Question: which of 11 crystals that contain indium has a formation energy of −0.67 eV/atom, within 0.02 eV/atom? Method: PET-OMAD-S in UPET 0.3.1, one candidate per run. For all candidates, the mean atomic mass is known in advance. It is listed here.

```json
[
  {"candidate": "AlGa2InSbAs3", "structure": "Cm", "mean atomic mass (u)": 78.5},
  {"candidate": "YInAs2N4", "structure": "P-4m2", "mean atomic mass (u)": 51.2},
  {"candidate": "In6Sb4AsP", "structure": "P3m1", "mean atomic mass (u)": 106.8},
  {"candidate": "YScInN3", "structure": "Cmmm", "mean atomic mass (u)": 48.5},
  {"candidate": "Ga2InAs3", "structure": "Imm2", "mean atomic mass (u)": 79.8},
  {"candidate": "Al2InAsP2", "structure": "P3m1", "mean atomic mass (u)": 50.9},
  {"candidate": "AlGaIn3As3P2", "structure": "Cm", "mean atomic mass (u)": 72.8},
  {"candidate": "In4Au", "structure": "Ccce", "mean atomic mass (u)": 131.2},
  {"candidate": "Li2InAs", "structure": "P4/mmm", "mean atomic mass (u)": 50.9},
  {"candidate": "ZnIn2S4", "structure": "I-4", "mean atomic mass (u)": 60.5},
  {"candidate": "Y2AlIn3N6", "structure": "Cm", "mean atomic mass (u)": 52.8}
]
```

Earlier results for crystals that contain indium show that a higher mean atomic mass mostly goes with a higher formation energy. This guides the choice of candidates.

The first run is for YScInN3. Its formation energy is −1.20 eV/atom.

The result is below the target. The next candidate should have a higher mean atomic mass. Ga2InAs3, at 79.8 u, gives −0.26 eV/atom.

Linear estimate from the last two results: mean atomic mass of about 66.1 u. Nearest remaining candidate: ZnIn2S4, at 60.5 u. Result: −0.64 eV/atom.

A straight line through the last two results puts the target at a mean atomic mass of about 59.0 u. Of the candidates left, Y2AlIn3N6 comes nearest, with 52.8 u. It gives −0.67 eV/atom.

This crystal is the one sought. The search ends.